## Determination of the biaxial strain in the (0001) plane that gave YCo3B2 (P6/mmm) the wanted density

Calculations with PBE in VASP were run to find the biaxial strain in the (0001) plane that brought the density of YCo3B2 (P6/mmm) to 7.17 g/cm³ within 0.01 g/cm³. Runs were restricted to 0, +1, +2 and +3 %.

The starting point was 0 %. The result was 7.31 g/cm³. The last result was too high. The next setting, +2 %, was chosen on the side indicated by the fact that stretching a crystal usually lowers its density. It gave 7.17 g/cm³. The tolerance was met, and the search ended here.